Suppose we need the minimum direct gap of ScZnInO4 (R3m) to be 2.341 eV, to within 0.005 eV. At which biaxial strain in the (0001) plane does that happen? Calculations with r2SCAN in VASP 6.6.1 can tell us. You cannot pick any value you like here. Runs are possible at -2, -1, 0, +1 and +2 %, and at no other settings.

The first calculation, at +1 %, gives 2.281 eV. This value is below the target, and one point alone does not show the direction to move. A second run at 0 % gives 2.303 eV.

Using a straight line through the two latest results, the estimate is about −1.7 %. The closest setting we can use is −2 %, and it yields 2.340 eV. Since this lies within the tolerance, no further runs are needed.